The question is which of 14 crystals that contain potassium reaches a band gap of 1.76 eV, within 0.20 eV. We answer it by calculating one candidate after the other with LDA in VASP. Before these calculations, the structures were relaxed with a different method, r2SCAN.

Before any calculation, we already know the mean atomic mass of each candidate, as listed below.

| candidate | structure | mean atomic mass (u) |
|---|---|---|
| K3NaTe2O6 | P-3 | 40.96 |
| K3SiF7 | P4/mbm | 25.31 |
| KYNb2O6 | I-42m | 40.98 |
| K2TaBiO6 | Fm-3m | 56.41 |
| K3SiH7 | P4/mbm | 13.86 |
| KPbBi | Imma | 151.76 |
| KNi2Se2 | I4/mmm | 62.89 |
| K2Pb3Bi | R-3m | 151.46 |
| KNa3Te2O6 | P-3 | 38.27 |
| K2NaAlF6 | Fm-3m | 24.22 |
| K2TiF6 | P-3m1 | 26.67 |
| K3SiBr7 | P4/mbm | 64.06 |
| K2TaNbO6 | Fm-3m | 44.80 |
| KLiBi2O6 | R3m | 56.00 |

We let earlier results for crystals that contain potassium guide the choice. In those, a higher mean atomic mass mostly came with a smaller band gap.

We begin with KNa3Te2O6, for which the calculation gives 3.47 eV.

Too high, then, and so the next candidate should have a higher mean atomic mass. We take K3SiBr7 (64.06 u) and find 1.73 eV.

This crystal meets the requirement, which completes the search.